## Volume per atom of Si3Ge5Sn2 (R3m) as a function of strain along [1-100] under uniaxial stress

For Si3Ge5Sn2 (R3m), the volume per atom is to be brought to 24.72 Å³, within 0.04 Å³, by choice of strain along [1-100] under uniaxial stress. Each run is a calculation with PBE in the unnamed code. The calculations are restricted to the settings -4.5, -3, -1.5 and 0 %.

At 0 %, the first run yields 25.05 Å³. With the value too high, the next setting is chosen on the side indicated by physics: stretching a crystal usually gives it more volume. This gives −1.5 %, with the result 24.84 Å³. A straight line through the last two runs reaches the target at about −2.4 %. The nearest available setting is −3 %, which gives 24.65 Å³. Result: no setting is within the tolerance. The target 24.72 Å³ is bracketed by the neighbours −3 % and −1.5 %, but both miss it. Closest: −3 %, with 24.65 Å³. Linear estimate for the target: about −2.4 %.